Which of 9 films that contain molybdenum has a density of states near the Fermi level of 0.231 states/eV per atom, within 0.020 states/eV per atom? To answer this, candidates are calculated one after another using PBEsol in VASP.

Earlier calculations give the following values of mean nearest-neighbour distance for the candidates.

| candidate | crystal structure | film | mean nearest-neighbour distance (Å) |
|---|---|---|---|
| AgMo(010) | P2_1/m | 12.3 Å | 2.5436 |
| MoP2(010) | Cmc2_1 | 22.3 Å | 2.2647 |
| TiTa2Mo3(010) | – | 14 Å, Ti at the surface | 2.7042 |
| MoB(001) | Cmcm | 6.1 Å | 2.0241 |
| TaW2Mo(010) | Cmm2 | 4.5 Å | 2.5807 |
| CoMo2(101) | I4/mcm | 9.2 Å | 2.4236 |
| FeMoSi2(001) | P2_1 | 14.0 Å | 2.3459 |
| ReMo2(001) | Fmmm | 19.9 Å | 2.6576 |
| WMoSi4(100) | – | 8 Å, Si at the surface | 2.5328 |

For films that contain molybdenum, previous results indicate that the density of states near the Fermi level is mostly higher where the mean nearest-neighbour distance is larger, and the search makes use of this. A first calculation, for AgMo(010), returns 0.712 states/eV per atom. With the value above the target, a candidate with a smaller mean nearest-neighbour distance is needed, and MoP2(010) (2.2647 Å) gives 0.218 states/eV per atom. With this the search is complete after two runs: this is the crystal required.